The pressure that gives Sc2AlInN4 (Imma) a chosen band gap

For Sc2AlInN4 (Imma), the band gap depends on pressure. The aim is a value of 0.73 eV, within 0.01 eV. The calculations are done with PBE in SIESTA. The settings at which a calculation may be performed are restricted to 0, 3, 6 and 9 GPa.

At 3 GPa, the first run yields 0.79 eV.

This is too high. One run does not show which way to go. So the second run is at 9 GPa. It gives 0.73 eV. This result is within the tolerance. In total the search used two runs.